Among 11 crystals of space group P4_2/mmc, one with a density of 7.219 g/cm³, to within 0.300 g/cm³, is sought. Each candidate is calculated in turn with PBEsol in VASP.

The mean atomic mass is already known for each candidate:

| candidate | mean atomic mass (u) |
|---|---|
| FeO | 35.9 |
| MnNi2Si | 50.1 |
| YScGaAu | 100.1 |
| BaSrZrSnO6 | 53.1 |
| InAuPd2 | 131.2 |
| CuS | 47.8 |
| ScAuGe | 104.9 |
| BaSrHfSnO6 | 61.8 |
| LaTiAlPbO6 | 51.7 |
| TlAuPd2 | 153.5 |
| AlAgPtRu | 107.8 |

Earlier data on crystals of space group P4_2/mmc show that the density is mostly higher where the mean atomic mass is higher. This holds for crystals of space group P4_2/mmc and directs the search. LaTiAlPbO6 comes first and gives a density of 7.526 g/cm³. The target lies below this value, so CuS, at a lower mean atomic mass of 47.8 u, is calculated next: 4.544 g/cm³. With the value too low, the next candidate is MnNi2Si, with a higher mean atomic mass (50.1 u). It yields 7.433 g/cm³. This crystal satisfies the target, and no further candidates are needed.